Using revPBE+D3(BJ) in VASP 6.6.1, we search 8 crystals that contain aluminium for one with a maximum zone-centre phonon frequency without LO shift of 387.4 cm⁻¹, allowing a deviation of 7.0 cm⁻¹. Candidates are calculated one at a time. We already have the mean atomic mass for all candidates, as listed below.

| candidate | mean atomic mass (u) |
|---|---|
| AlInBiP (Pmm2) | 95.4 |
| Al2TeSe (R3m) | 65.1 |
| AlP (wurtzite) | 29.0 |
| AlAgSeS (R3m) | 61.5 |
| AlInSbP (Pmm2) | 73.6 |
| AlCuSeS (R3m) | 50.4 |
| NaAlSeS (R3m) | 40.3 |
| Al3Sb2As (Imm2) | 66.6 |

We can narrow the search with a trend seen in earlier results for crystals that contain aluminium: those with a higher mean atomic mass mostly have a lower maximum zone-centre phonon frequency without LO shift.

First, we calculate NaAlSeS. The result is 599.2 cm⁻¹. That is too high. Moving to a higher mean atomic mass, we take AlInBiP, whose mean atomic mass is 95.4 u. Its result is 372.2 cm⁻¹. That is too low. Moving to a lower mean atomic mass, we take AlInSbP, whose mean atomic mass is 73.6 u. Its result is 387.0 cm⁻¹. That is close enough to 387.4 cm⁻¹, and the search among the crystals is complete.